# Which biaxial strain in the (001) plane gives TiS3 (P2_1/m) the wanted volume per atom

Using UPET 0.3.1 with PET-MAD-S 1.6+D3(BJ), we vary the biaxial strain in the (001) plane for TiS3 (P2_1/m) until its volume per atom comes to 18.21 Å³, within 0.04 Å³. Runs are possible only at -1.5, -0.75, 0, +0.75 and +1.5 %, so the answer is limited to these settings.

A first run at 0 % yields 18.40 Å³. Setting -1.5 % is tried next and gives 17.98 Å³. The choice follows from the last result being too high, since stretching a crystal usually gives it more volume.

A linear estimate from the last two runs puts the target near -0.68 %. We run at -0.75 %, the closest available setting, and obtain 18.19 Å³. That meets the target of 18.21 Å³ within the tolerance. The search ends after three runs.